I search for the shear strain between [001] and [010] at which the mean nearest-neighbour distance of SnSiO4 (Cmmm) comes to 1.806 Å, accepting a deviation of 0.002 Å. Each run is a rigid-ion Morse calculation in LAMMPS. For the calculations, I am limited to 0, +2.25, +4.5 and +6.75 %.

The first run, at 0 %, gives 1.842 Å. Starting from the extreme setting gave a value that is too high, so I move inward to +4.5 %. The result is 1.813 Å. That moved toward the target but fell short. I continue to +6.75 % and get 1.802 Å. The results for +4.5 % and +6.75 % lie on either side of the target of 1.806 Å, and there is no setting between them. Neither is within the tolerance. The closer one is +6.75 %, with 1.802 Å. By linear interpolation the target corresponds to about +5.9 %.